### Finding the wanted ionisation energy among films that contain lithium

We search 13 films that contain lithium for an ionisation energy of 3.882 eV, with a tolerance of 0.090 eV. Candidates are calculated one by one using PBE in GPAW.

The table below lists the band gap of each candidate from earlier calculations.

```
candidate        crystal structure                     film  band gap (eV)
Li3As(110)                   Fm-3m                   15.2 Å            1.1
Li4In2Te3(111)                   –  11 Å, In at the surface            1.7
CsLiBr2(100)                P4/nmm                   13.1 Å            4.2
Li3Sb(110)                   Fm-3m                    4.6 Å            0.6
LiCuHBr(11-20)                 R3m                    3.8 Å            2.9
LiSbSe2(010)                    Cm                    8.6 Å            0.4
Li3AgBrCl3(100)               I4mm                    7.8 Å            2.8
LiScS2(11-20)                 R-3m                    3.7 Å            2.9
LiH(110)                 rock salt                   14.2 Å            2.9
LiMgP(10-10)                 P-62m                    5.7 Å            0.4
LiGaS2(110)                  I-42d                    8.0 Å            2.7
Li5H2I3(110)                     –   11 Å, H at the surface            2.7
Na2LiGaAs2(110)               Cmce                   13.9 Å            0.7
```

For films that contain lithium, earlier results link a larger band gap to a higher ionisation energy in most cases. The choice of candidates follows this rule.

For Li3Sb(110), the first candidate, the calculation gives 3.476 eV.

We need a higher value and therefore a larger band gap. The next candidate, Li3As(110) (1.1 eV), yields 3.943 eV.

This crystal is the one that was looked for, and the search ends.